# Which of the crystals that contain gallium has the wanted maximum atomic spin moment

Among 16 crystals that contain gallium, we want one with a maximum atomic spin moment of 1.15 μB, give or take 0.20 μB. The calculations use PBE+U in VASP 6.6.1 and treat one candidate per run. We start from the volume per atom of the candidates, taken from earlier calculations and collected in the table below.

```
candidate     structure  volume per atom (Å³)
LiGa3Ni2O8           Cm                  10.4
GdGa8Cu4           Fmmm                  16.1
Y2Ga2Ni2O9         Pbam                  12.8
Gd3GaO6          Cmc2_1                  14.3
Eu2Y4Ga17Ag5       C2/m                  19.9
Li2V3GaO8          P2/c                  10.7
Gd4Ga6FeGe6       Im-3m                  19.2
Eu2Mn15Ga2C3       R-3m                  12.8
GdGaPd             Pbcm                  20.5
EuGaPd2            Pnma                  20.2
Eu2Zn11Ga6         R-3m                  18.0
EuGa2Cu4         I4/mcm                  16.6
EuGa4Pt          P2_1/m                  19.7
Ga2Co2SiO8         C2/m                  10.1
GaNi2PO6           Cmcm                  12.4
VGaAgO4            Imma                  12.1
```

For crystals that contain gallium, earlier results suggest that the maximum atomic spin moment is mostly larger when the volume per atom is larger. The choice of candidates follows this trend. We start with EuGa4Pt, which gives 6.70 μB. Since the value is too high, we pick VGaAgO4, whose volume per atom is smaller at 12.1 Å³. The calculation gives 1.09 μB. Since this matches 1.15 μB within the tolerance, the search ends with this crystal.